Biaxial strain in the (0001) plane as a means of setting the strain normal to the plane of Zn4HgSe2S3 (Cm)

The aim is to find, by calculation with Stillinger-Weber in LAMMPS 22 Jul 2025, the biaxial strain in the (0001) plane for which the strain normal to the plane of Zn4HgSe2S3 (Cm) equals −1.702 % within 0.200 %. Calculations are available at -2, -1, +1 and +2 % and at no other settings.

We begin at +1 %, where the calculation yields −0.839 %.

It is known that a crystal that is stretched in a plane usually gets thinner across it. Given a value that is too high, the search turns to +2 %, where the result is −1.695 %.

Since this falls within the tolerance, the search is complete.